### The pressure at which RuO4 (C2/c) attains a prescribed lattice parameter b

For RuO4 (C2/c), the pressure is sought at which the lattice parameter b equals 4.051 Å within a tolerance of 0.020 Å. The calculations use rev-vdW-DF2 in VASP. At settings other than 0, 1.5, 3 and 6 GPa, no runs could be done.

Starting at 1.5 GPa, one obtains 4.249 Å. The current result is too high, and pressure usually shortens the lattice parameters. This fixes the side on which the next setting is chosen. At 3 GPa the calculation gives 4.163 Å. Drawing a straight line through the two most recent results gives an estimate of about 5.0 GPa. At the nearest available setting, 6 GPa, the value is 4.050 Å. Since this value satisfies the tolerance, the search terminates after three runs.